# Longitudinal speed of sound across crystals that contain bismuth and the search for a target value

Using r2SCAN+rVV10 in the unnamed code, the longitudinal speed of sound of 9 crystals that contain bismuth is calculated one at a time until one comes to 3.97 km/s, within 0.03 km/s. Here are the candidates with their mean atomic masses, which are known in advance:

```
candidate           mean atomic mass (u)
AlInBiAs (R3m)                     106.4
AlInBiP (R3m)                       95.4
Al3In3Bi3AsP2 (Cm)                  99.1
Ca4Bi2O (I4/mmm)                    84.9
Bi5Sb3 (R3m)                       176.3
Al3In3Bi3As2P (Cm)                 102.8
In2Ag3BiO6 (C2/m)                   71.5
SrBi2O6 (P-31m)                     66.8
SrBiSbO6 (P312)                     57.2
```

For crystals that contain bismuth, earlier results suggest that the mean atomic mass and the longitudinal speed of sound mostly move in opposite directions: a higher mean atomic mass tends to mean a lower longitudinal speed of sound. I chose the candidates with this in mind.

The first calculation, for AlInBiP, gave 4.07 km/s.

The value is too high, so the next choice was Al3In3Bi3AsP2, whose mean atomic mass is higher at 99.1 u. It came out at 3.98 km/s.

That matches the target of 3.97 km/s within the tolerance, so this is the crystal I was looking for. It took two runs to find it.